The question here is which pressure brings the density of GaCd4CuO6 (P2/m) to 7.89 g/cm³ within 0.02 g/cm³, and we address it with PBEsol in VASP 6.6.1. Because the runs could be performed only at 0, 1.5, 3, 4.5 and 6 GPa, the search for the wanted value is restricted to these settings.

We begin at 4.5 GPa, which yields 8.08 g/cm³. The value so far was too high. Because pressure raises the density, the next run used 3 GPa, which gave 7.99 g/cm³. Drawing a straight line through the last two results places the target near 1.3 GPa. The run at 1.5 GPa, the nearest possible setting, gives 7.90 g/cm³. That is close enough to the target of 7.89 g/cm³, and the search is complete after three runs.